A lattice parameter a of 4.810 Å, within 0.100 Å, is wanted from one of 15 crystals with the zinc-blende structure. Calculations with r2SCAN in VASP test the candidates one after another.

The candidates and their known mean atomic mass are as follows.

| candidate | mean atomic mass (u) |
|---|---|
| NaH | 12.0 |
| WSe | 131.4 |
| AlGa | 48.4 |
| BiTe | 168.3 |
| PtSe | 137.0 |
| SiC | 20.0 |
| SnO | 67.4 |
| CdSe | 95.7 |
| TaO | 98.5 |
| HgTe | 164.1 |
| MoS | 64.0 |
| BeS | 20.5 |
| CsH | 67.0 |
| MgO | 20.2 |
| CuCl | 49.5 |

In crystals with the zinc-blende structure, a higher mean atomic mass tends to come with a larger lattice parameter a. Earlier results show this, and it steers the next pick.

The first calculation, for SiC, gives a lattice parameter a of 4.354 Å.

That is too low. So we take a crystal with a higher mean atomic mass: AlGa, at 48.4 u. It gives 5.856 Å.

The last two results, joined by a straight line, point to a mean atomic mass of about 28.6 u. Nearest among the remaining crystals is BeS, with 20.5 u. Its result is 4.873 Å.

The target was 4.810 Å, and this crystal meets it. We stop after three runs.